Our goal is a crystal with a volume per atom of 31.403 Å³, within 0.300 Å³, among 8 crystals of space group P-6 that contain selenium. With r2SCAN in the unnamed plane-wave code, we calculate one candidate at a time until we find one. For each candidate we already know the mean atomic mass, as listed below.

```
candidate,mean atomic mass (u)
CaCdGeSe3,77.01
CaHgGeSe3,91.70
CaMgGeSe3,62.32
CaCuGeSe3,68.86
Ba2CuSe3,95.85
BaSr3H6Se12N2,57.58
Ba3SrH6Se12N2,61.72
CaZnGeSe3,69.17
```

Earlier results for crystals of space group P-6 that contain selenium show that those with a higher mean atomic mass mostly have a larger volume per atom, and we use this to guide the choice of candidates. As a first candidate we take CaCuGeSe3, which gives 23.477 Å³. That falls short of the target, so we move to CaHgGeSe3, which has a higher mean atomic mass of 91.70 u. The calculation gives 31.496 Å³. That makes this crystal the one sought, and no further candidates need to be checked.